My question here is simple: what share of Co replaced by Ru brings the lattice parameter a of Co3Rh (P-6m2) to 2.618 Å, give or take 0.006 Å? To find out, I ran SevenNet-0 calculations in SevenNet 0.13.0. The settings available to me were limited to 0, 22.2, 55.6, 77.8 and 100 %.

At 0 %, the result is 2.587 Å. Because I had started at an extreme setting and fallen short, there was only one direction left to go. I moved to 22.2 % and obtained 2.615 Å. Since this is within the tolerance, there was no need for another run.